A screen of crystals that contain cobalt for a chosen maximum lasting d-shell moment

The goal is a maximum lasting d-shell moment of 0.538 μB, within 0.100 μB, among 12 crystals that contain cobalt. Each candidate is calculated in turn, using PBEsol+DMFT in w2dynamics 1.1.5 on the bands of Quantum ESPRESSO 7.5. Structural relaxation was done separately, with r2SCAN. DMFT describes the paramagnet at 600 K. From earlier calculations, the maximum instantaneous d-shell moment of every candidate is already known:

```
candidate          max. instantaneous moment of a d shell (μB)
CoPtF6 (R-3)                                             2.917
Ti2FeCoSb2 (R3m)                                         1.857
Mn3GaCo4 (Cmmm)                                          3.516
FeCoRuGe (R-3m)                                          2.884
CdCo2Si (P4/mmm)                                         1.331
Co3PdSi3Ge (R3)                                          1.336
Co2C (Pnnm)                                              1.451
SrCaCo8Sn4 (I422)                                        1.532
Ti2CoRuSb2 (R3m)                                         1.615
LaFeCo (Imma)                                            2.439
V2Co4SiGe3 (Amm2)                                        2.692
Al8Co (I4/mmm)                                           1.393
```

Earlier results for crystals that contain cobalt show that those with a larger maximum instantaneous d-shell moment mostly have a larger maximum lasting d-shell moment. This guides the choice of candidates.

Starting from FeCoRuGe, the calculated maximum lasting d-shell moment is 2.704 μB. Too high. Moving to a smaller maximum instantaneous d-shell moment, we try Co2C (1.451 μB) and get 0.211 μB. A straight line through the last two results puts the target at a maximum instantaneous d-shell moment of about 1.639 μB. Of the candidates left, Ti2CoRuSb2 comes nearest with 1.615 μB, and it gives 0.226 μB. Since the result falls short, the next pick has a larger maximum instantaneous d-shell moment: Ti2FeCoSb2 at 1.857 μB, yielding 0.942 μB. Of all the crystals tried in four runs, Ti2CoRuSb2 came closest, at 0.226 μB. The results and the rule guiding the search point to a maximum instantaneous d-shell moment between 1.615 μB and 1.857 μB for the wanted crystal, yet no untried candidate lies in that window, so the search stops without a match.